PBE calculations in SIESTA 5.4.2 are run one candidate at a time to find which of 16 crystals that contain aluminium has a minimum direct gap of 2.531 eV, within 0.100 eV.

From earlier calculations, the formation energy is known for every candidate:

```
candidate,formation energy (eV/atom)
ZnAlGaO4 (R3m),-2.02
Ba2NbAlO6 (P4/mmm),-3.01
YScAlN3 (P3m1),-1.68
SrHfAl2O6 (P-3m1),-3.09
ScZnAlO4 (R3m),-2.79
YAl3N4 (Pm-3m),-1.10
Al2Ga2SiO8 (C2/m),-2.43
AlInAsP (R3m),-0.36
LuYAl2O6 (P-3m1),-3.34
Al3P3N8 (P-6),-0.82
Al2GaSb2As (Imm2),-0.25
MgAl2S4 (spinel),-1.32
AlBN2 (R3m),-1.11
Sc3AlInN5 (R3m),-1.47
Al3Ga2In2Sb7 (I-4m2),-0.16
Al3InP4 (R3m),-0.51
```

Among crystals that contain aluminium, a higher formation energy has mostly gone with a smaller minimum direct gap in earlier results. The search uses this as a guide.

First, ScZnAlO4 is calculated, giving 3.303 eV. Al2Ga2SiO8 follows, as its formation energy of −2.43 eV/atom is higher and the last result was too high. The result is 3.112 eV. From a linear estimate through the last two results, the target lies near a formation energy of −1.33 eV/atom. The closest remaining candidate is MgAl2S4, at −1.32 eV/atom, giving 2.560 eV. This is within the tolerance of the target, so this crystal is the one sought.